Which biaxial strain in the (100) plane brings the strain normal to the plane of ZrTiO4 (P2_1/m) to −0.8 %? We accept anything within 0.1 %. To find out, we run PBE in Quantum ESPRESSO. There are runs at -1.5, -0.75, +0.75 and +1.5 %. Those are the only settings we can use.

The search begins at +0.75 %, which gives −0.4 %.

The value came out too high. What we know is that a crystal that is stretched in a plane usually gets thinner across it. So +1.5 % is the sensible next step. It gives −0.7 %.

That is close enough to the target. The search took two runs.